Finding the pressure that gives a target band gap for Mg2SnO4 (spinel)

Calculations with HSE03 in VASP 6.6.1 were used to find the pressure at which the band gap of Mg2SnO4 (spinel) is 3.725 eV, within 0.020 eV. The structures had been relaxed with PBEsol beforehand. Only 0, 2.5, 5 and 10 GPa can be run, and nothing in between.

First run, at 0 GPa: 3.437 eV. Result of the first run is too low, and it was taken at the outermost setting. The search therefore continues on the only side left, with 5 GPa, giving 3.597 eV. From a linear estimate the target lies at about 9.0 GPa, so next is 10 GPa, the closest available. It gives 3.738 eV. That is close enough to 3.725 eV to be within the tolerance, so no further runs are needed.

For reference, here are the runs in the sequence they were done.

| pressure (GPa) | band gap (eV) |
|---|---|
| 0 | 3.437 |
| 5 | 3.597 |
| 10 | 3.738 |